Calculations with Stillinger-Weber in LAMMPS are used to search 15 crystals of three elements for one with a Debye temperature of 308.40 K, within 6.00 K. Only one candidate is calculated at a time.

The following values of the volume per atom are available from earlier calculations.

```
candidate  structure  volume per atom (Å³)
Zn4SeS3        P-43m                  20.8
Cd2HgS3         Imm2                  24.9
Zn4TeS3         P3m1                  22.2
Cd4SeS3         Amm2                  25.5
Zn5Te4Se          Cm                  27.2
ZnCd3Te4          Pm                  32.5
Cd4HgTe5         I-4                  33.9
Hg4TeS3         P3m1                  26.9
ZnHgS2        P6_3mc                  22.3
Cd4TeSe3        P3m1                  29.2
Zn3Cd4S7        Imm2                  22.6
Cd6Te5S        P-4m2                  32.3
ZnHg5Te6        P31m                  32.8
ZnCd6S7           Cm                  24.1
Hg3SeS2         P31m                  26.1
```

Among crystals of three elements, a larger volume per atom has mostly been found to go with a lower Debye temperature. The choice of candidates is guided accordingly.

The first candidate chosen is ZnCd6S7. Its Debye temperature is calculated as 326.35 K. This is too high, so a crystal with a larger volume per atom is taken next: Cd4SeS3, whose volume per atom is 25.5 Å³. It gives 308.97 K. The crystal sought has thus been found, after two runs.